The aim is to find the pressure at which the Fermi velocity of CoSi2 (fluorite) reaches 7.758 ×10⁵ m/s, within 0.020 ×10⁵ m/s. This is determined by calculations with PW91 in VASP. Runs can be performed at 0, 3, 6 and 12 GPa, and at no other setting.

The first run, at 0 GPa, gives 7.382 ×10⁵ m/s.

The first run used the extreme setting at one end of the available range, and its value was already too low. Only settings on one side of it could therefore raise the value, and the next run used 6 GPa, which gave 7.581 ×10⁵ m/s.

A straight line through the last two runs reaches the target at about 11.3 GPa. The nearest available setting is 12 GPa, which gives 7.750 ×10⁵ m/s.

This meets the target within the tolerance. In total, three runs were needed.

The following table summarizes every run described in the text, in the sequence in which it was performed.

\begin{tabular}{lr}
\hline
pressure (GPa) & mean Fermi velocity (×10⁵ m/s) \\
\hline
0 & 7.382 \\
6 & 7.581 \\
12 & 7.750 \\
\hline
\end{tabular}